Finding the strain along [11-20] under uniaxial stress that gives AlN (wurtzite) a target band gap

At which strain along [11-20] under uniaxial stress does the band gap of AlN (wurtzite) reach 4.004 eV, within 0.010 eV? This is answered here by calculations with PBEsol in Quantum ESPRESSO 7.5. For reference, the available settings are 0, +1, +2 and +3 %, and no others.

A first run is made at +3 %. The result is 3.859 eV. Since the first run already used the outermost setting and fell short, only one side of the range is left to try. With +1 %, the value comes out at 4.005 eV. The search is complete: +1 % gives 4.005 eV, within the tolerance.